## Finding the biaxial strain in the (0001) plane at which Zn3AlInO6 (R3m) reaches a target density

Which biaxial strain in the (0001) plane gives Zn3AlInO6 (R3m) a density of 5.717 g/cm³? We accept results within 0.007 g/cm³. The calculations use VASP 6.6.1 with r2SCAN. The choice is limited to -1, -0.5, 0, +0.5 and +1 %. A run at a setting in between is not possible.

Our first calculation is at 0 %. It yields 5.703 g/cm³. The last run gives a value that is too low. The next setting follows from the fact that stretching a crystal usually lowers its density. It is −1 %, and it gives 5.772 g/cm³. The runs at −1 % and 0 % bracket the target. The next run is at −0.5 %, in between. The result is 5.738 g/cm³. There is no setting between −0.5 % and 0 %. The target, 5.717 g/cm³, falls between their results, but neither is close enough. The best we can do is 0 %, which gives 5.703 g/cm³. If the value changed linearly between the two, it would reach the target at about −0.20 %.